## The strain along [010] under uniaxial stress at which NaCo5O3F5 (Cm) reaches a target uniaxial stress

For NaCo5O3F5 (Cm), we search for the strain along [010] under uniaxial stress that gives a uniaxial stress of -2.6 GPa within 0.2 GPa. The calculations use PBE in the unnamed code. Calculations are possible at -3, -1.5, +1.5 and +3 % and at no intermediate or further settings.

At +3 %, the first run yields 1.5 GPa. The current result is too high. It is known that more stretching needs more tensile stress. The search accordingly steps to -1.5 %, where the value becomes -1.3 GPa. Drawing a straight line through the last two results, we expect the target at about -3.6 %. The nearest setting, -3 %, yields -2.5 GPa. With this value inside the tolerance, no further run is needed.